The target is a band gap of 6.838 eV ± 0.020 eV for MgF2 (rutile). The biaxial strain in the (110) plane is varied, and each setting is evaluated with PBEsol in FLEUR MaX-R8.1. All structures were relaxed beforehand with r2SCAN, and these geometries were kept for the present calculations. Only the settings 0, +1, +2 and +3 % can be used for the runs.

The search was started at 0 %, where a value of 6.961 eV was obtained. A value that was too high was obtained with the first run, which used an extreme setting. Settings on one side only are left to be tried. +2 % was run next and yielded 6.729 eV.

A straight line through the last two runs reaches the target at about +1.1 %. The nearest available setting, +1 %, gave 6.845 eV. The target of 6.838 eV is thereby met within the tolerance, and the search was stopped.